## Search among crystals of space group I4/mmm for a crystal with a set maximum zone-centre phonon frequency without LO shift

Among 8 crystals of space group I4/mmm, a crystal with a maximum zone-centre phonon frequency without LO shift of 457.2 cm⁻¹, within 9.0 cm⁻¹, is sought. Candidates are calculated one after the other with PBEsol in the unnamed plane-wave code.

The following table lists the mean nearest-neighbour distance of the candidates, taken from earlier calculations.

| candidate | mean nearest-neighbour distance (Å) |
|---|---|
| V8Au | 2.52 |
| Ga2InC2 | 2.20 |
| CaCu2 | 2.61 |
| ThTc2Si2 | 2.58 |
| VRh8 | 2.62 |
| W3Si4 | 2.57 |
| NbAl5Ir2 | 2.59 |
| HgPb2Te2Se | 2.84 |

Earlier results for crystals of space group I4/mmm show that those with a larger mean nearest-neighbour distance mostly have a lower maximum zone-centre phonon frequency without LO shift. This trend is used to guide the choice of candidates.

1. A first calculation was made for W3Si4, giving 438.8 cm⁻¹.
2. To bring the result up, a candidate with a smaller mean nearest-neighbour distance is needed. The next calculation is for V8Au, with a mean nearest-neighbour distance of 2.52 Å, and gives 341.9 cm⁻¹.
3. The result for V8Au moved away from the target, against the rule of thumb, so the mean nearest-neighbour distance is evidently not all that counts. The search was continued. Since the result was too low, Ga2InC2 was chosen next for its smaller mean nearest-neighbour distance of 2.20 Å. A value of 451.0 cm⁻¹ was obtained.

The target of 457.2 cm⁻¹ is met by this crystal, so the search is ended here.